# Searching films with (11-20) faces that contain oxygen for a target electron affinity

The question here is which of 12 films with (11-20) faces that contain oxygen has an electron affinity of 5.263 eV, to within 0.100 eV. We calculate the electron affinity for one candidate at a time with PBEsol in SIESTA 5.4.2. Before these calculations, all structures had been relaxed using PBE. The table below lists the band gap for each candidate, taken from earlier calculations.

```
candidate         crystal structure    film  band gap (eV)
BaMnO3(11-20)              P6_3/mmc   5.8 Å          0.294
RbLuSO(11-20)                   R3m   5.5 Å          2.070
Li2TaNbO6(11-20)                R-3   7.8 Å          2.594
AlGaO3(11-20)                   R-3   9.9 Å          2.096
AlInCdO4(11-20)                 R3m   6.7 Å          1.206
ZnAlInO4(11-20)                 R3m   6.6 Å          1.732
WO3(11-20)                   P6/mmm   8.7 Å          0.536
MgZnO2(11-20)                   R3m   4.9 Å          2.128
ScAlO3(11-20)                   R3c  10.2 Å          3.809
MgScGaO4(11-20)                 R3m   5.0 Å          3.030
KBrO3(11-20)                    R3m   9.1 Å          4.162
ScZnInO4(11-20)                 R3m   6.9 Å          1.769
```

The choice is guided by earlier results for films with (11-20) faces that contain oxygen, in which candidates with a larger band gap mostly have a smaller electron affinity. For ZnAlInO4(11-20), the first candidate, the calculated electron affinity is 4.474 eV. The value falls short of the target, which points to a smaller band gap. The next candidate is AlInCdO4(11-20), with 1.206 eV, giving 4.808 eV. The linear estimate from the last two results is a band gap of about 0.489 eV. The closest remaining candidate is WO3(11-20), at 0.536 eV, which gives 6.266 eV. Across three runs, nothing turned up. The results and the search rule together point to a band gap somewhere between 0.536 eV and 1.206 eV, and no remaining candidate has a value there. Of those calculated, AlInCdO4(11-20) came closest, with 4.808 eV.